This entry seeks the biaxial strain in the (110) plane at which Fe2CoNi (P4/mmm) has a Fermi velocity of 2.539 ×10⁵ m/s. A deviation of 0.009 ×10⁵ m/s is accepted. The runs use PBEsol in GPAW. Runs are available only at the following settings: -4.5, -3, -1.5 and 0 %.

Run one is at 0 %. It gives 2.402 ×10⁵ m/s.

The opening run used the extreme setting at one end. Its value lay below the target. The remaining candidates all lie on one side of it. Of these, -1.5 % comes next. It yields 2.467 ×10⁵ m/s.

A straight line through the last two runs reaches the target at about -3.2 %. The nearest available setting is -3 %. It gives 2.534 ×10⁵ m/s.

This meets the target. The answer is -3 %, with a value of 2.534 ×10⁵ m/s. The search took three runs.